This study identifies, by calculation, the pressure required for the Young's modulus of BAs (zinc blende) to equal 307.1 GPa within 2.0 GPa. All runs use PBEsol as implemented in Quantum ESPRESSO 7.5. Runs are available exclusively at 0, 2.5, 5 and 10 GPa, and no intermediate settings were examined.

An initial run at 0 GPa yields 296.3 GPa.

Because the first run, performed at the limiting setting, fell short of the target, the search is confined to one side, and 5 GPa is evaluated next, yielding 316.3 GPa.

From a linear estimate through the last two points, the target should lie at roughly 2.7 GPa. At 2.5 GPa, the closest available setting, we obtain 307.0 GPa.

This value meets the target within the tolerance, and no further calculations are required.